### Searching films with (101) faces that contain silver for a crystal with a chosen density of states near the Fermi level

Among 8 films with (101) faces that contain silver, the search looks for one whose density of states near the Fermi level comes to 0.4 states/eV per atom, give or take 0.1 states/eV per atom, calculating candidates one by one with r2SCAN in the unnamed plane-wave code.

Previous calculations supply the starting point here, namely the mean nearest-neighbour distance of each candidate:

| candidate | crystal structure | film | mean nearest-neighbour distance (Å) |
|---|---|---|---|
| Th4AgHg(101) | – | 9 Å, Hg at the surface | 3.096 |
| Th4AgAu(101) | – | 9 Å, Au at the surface | 3.064 |
| Zr4AgAu(101) | P4/mmm | 12.5 Å | 2.968 |
| Th4ZnAg(101) | – | 9 Å, Zn at the surface | 3.048 |
| Cu2Ag3(101) | P4/nmm | 8.4 Å | 2.632 |
| In2Ag(101) | I4/mcm | 6.7 Å | 2.840 |
| Th4CuAg(101) | – | 9 Å, Ag at the surface | 2.959 |
| Th2Ag(101) | I4/mcm | 9.1 Å | 3.082 |

Past results for films with (101) faces that contain silver suggest that a larger mean nearest-neighbour distance mostly comes with a higher density of states near the Fermi level. The search leans on that tendency when picking candidates.

For Zr4AgAu(101), the first crystal tried, the result is 0.8 states/eV per atom. That is too high, so the next candidate should have a smaller mean nearest-neighbour distance: In2Ag(101), with 2.840 Å. It gives 0.5 states/eV per atom. That is within the tolerance, so this crystal is the one the search was looking for, found after two runs.